We search 11 crystals of space group Cmce for a formation energy of −2.28 eV/atom, within 0.07 eV/atom, calculating one candidate at a time with PBE+U in VASP.

For each candidate, the mean atomic mass is known in advance, as the following table shows.

```
candidate  mean atomic mass (u)
RbSrFeO3                  46.16
V2Mn2CrO8                 30.13
CsCoO2                    55.96
Cs2CrO3                   60.97
Mg4V2O7                   23.93
Eu3AlSb3                 121.16
Sr2FeF6                   38.34
CsSrFeO3                  54.06
Mn3Ni2O8                  31.55
KSrFeO3                   38.43
GdAuAs2                  126.02
```

Since earlier results for crystals of space group Cmce show that a higher mean atomic mass mostly comes with a higher formation energy, we choose the next candidate with this in mind. The search starts with Cs2CrO3, for which the result is −1.96 eV/atom. Since the result is above the target, we turn to a crystal with a lower mean atomic mass, namely RbSrFeO3 (46.16 u). It gives −2.20 eV/atom. A linear estimate based on the last two results gives a mean atomic mass of about 41.22 u, and KSrFeO3, with 38.43 u, is closest among the remaining candidates. Its result is −2.23 eV/atom. The search is thus finished after three runs, since this crystal is the one we set out to find.